Search over pressure for a wanted lattice parameter a of Mg7ZnO8 (P2/m)

At which pressure does the lattice parameter a of Mg7ZnO8 (P2/m) reach 5.152 Å within 0.002 Å? Determined by calculations with rigid-ion Morse in LAMMPS 22 Jul 2025. Runs are possible only at 0, 1.5, 3 and 4.5 GPa.

At 0 GPa: 5.182 Å.

The value so far is too high. Since pressure usually shortens the lattice parameters, the next setting is 1.5 GPa, which gives 5.167 Å.

A straight line through the last two runs reaches the target at about 3.0 GPa. The nearest available setting, 3 GPa, gives 5.153 Å.

The search is complete after three runs, as this result lies within tolerance.